Search for the volume per atom at which Nb (Pm-3m) reaches a target pressure

The target is a pressure of -9.0 GPa for Nb (Pm-3m), with an accepted deviation of 0.6 GPa. The required volume per atom is found from a series of revPBE calculations in VASP. Runs are restricted to the settings 20.407, 20.408, 21.224, 22.04 and 22.856 Å³.

Starting at 20.407 Å³, the first result is -0.2 GPa. Because a smaller volume means a higher pressure and the current value is too high, 21.224 Å³ is chosen for the next run. It yields -5.1 GPa. A straight line through the last two runs reaches the target at about 21.874 Å³. The nearest available setting, 22.04 Å³, is used next and gives -8.7 GPa. With this result inside the tolerance, the search is complete after three runs.